# Finding the right biaxial strain in its plane for a target band gap of Tl2ICl (single layer)

We want to find the biaxial strain in its plane at which Tl2ICl (single layer) has a band gap of 2.44 eV, to within 0.02 eV. The calculations use PBEsol in FLEUR. The structures used here had already been relaxed with PBE. In this set of calculations, runs are possible at 0, +1.5, +3 and +6 % and nowhere in between.

The first run, at 0 %, gives 2.19 eV. We started at the edge of the range and landed too low. From here the search can only go one way, so we try +1.5 %. This gives 2.32 eV. From a linear estimate, the target should lie near +2.9 %. The closest setting available is +3 %, giving 2.43 eV. That meets the target, so we stop after three runs.